# Screening of crystals of space group Fd-3m for a target entropy at 298 K

The target is an entropy at 298 K of 28.94 J/(K·mol of atoms), with a tolerance of 0.20 J/(K·mol of atoms), and the candidates are 8 crystals of space group Fd-3m. Their entropy at 298 K is calculated individually with r2SCAN in VASP. The table below gives the known mean atomic mass of every candidate.

```
candidate  mean atomic mass (u)
NbW                         138
Nb                           93
SnS2                         61
HfS2                         81
TaW                         182
TiS2                         37
VW                          117
ZrS2                         52
```

Within crystals of space group Fd-3m, those with a higher mean atomic mass have in earlier results mostly shown a higher entropy at 298 K. The next candidate is chosen with this in mind.

TiS2 is calculated first and gives 25.97 J/(K·mol of atoms). The result falls short of the target. The next candidate is therefore Nb, whose mean atomic mass is higher at 93 u. Its result is 34.00 J/(K·mol of atoms). The last two results, connected by a straight line, point to a mean atomic mass of about 58 u. The next candidate is therefore SnS2, whose mean atomic mass of 61 u is closest. Its result is 28.96 J/(K·mol of atoms). With this result the search among the crystals is complete, after three runs.